Here we have 13 crystals that contain aluminium, and we want the one whose band gap is 1.24 eV, give or take 0.10 eV. The band gap of each candidate gets calculated with LDA in CP2K 2026.2, one after the other.

Here is the formation energy for every candidate, taken from earlier calculations:

```
candidate          formation energy (eV/atom)
Al3InO6 (R-3)                           −2.85
InAlN2 (R3m)                            −0.87
AlBSbAs (Pmm2)                           0.15
AlInBN3 (P3m1)                          −0.68
AlGaBN3 (P3m1)                          −1.08
Al2Cu (C2/m)                            −0.09
Al3B5Sb8 (Pm)                            0.47
AlPN2 (P-6m2)                           −0.26
YAl2Si2 (P-3m1)                         −0.43
AlGa3P4 (P3m1)                          −0.47
Al4Sb3As (P-43m)                        −0.25
Al10GaInP6N6 (P1)                       −0.77
AlGa3P4 (R3m)                           −0.48
```

Going by earlier results for crystals that contain aluminium, those whose formation energy is higher mostly have a band gap that is smaller. That steers the next pick.

1. Starting with AlBSbAs, we get a band gap of 0.00 eV.
2. The result lies below the target. The next candidate therefore has a lower formation energy, namely AlInBN3 at −0.68 eV/atom, and gives 1.17 eV.

So this is the crystal we were looking for.